The question here is at which biaxial strain in the (010) plane the band gap of ZrTiO4 (P2/c) comes to 3.589 eV, to within 0.006 eV. Calculations with r2SCAN in VASP are used to find it. Calculations can be run only at the settings -3, -2, -1 and 0 %.

We start with 0 % and obtain 3.472 eV. Since the first run sat at an extreme setting and gave too low a value, only one direction is left to search. The next run used -2 %. It gave 3.562 eV.

A straight line through the last two runs reaches the target at about -2.6 %. The nearest setting available is -3 %, which gives 3.586 eV. Since this falls within the tolerance, the search ends after three runs.